We want the biaxial strain in the (0001) plane at which MgNi2Te3 (P6_322) has a volume per atom of 20.338 Å³. A tolerance of 0.020 Å³ is allowed. The runs use HSE06 in the unnamed plane-wave code. Only -1.6, -0.8, 0, +0.8 and +1.6 % can be used as settings.

Starting at 0 % gives 20.559 Å³. The current result is too high. We know that stretching a crystal usually gives it more volume. So we move to −0.8 %. The result there is 20.441 Å³. The linear estimate from the last two runs is about −1.50 %. We take −1.6 %, the closest available setting. The result is 20.332 Å³. This meets the target of 20.338 Å³. The search took three runs.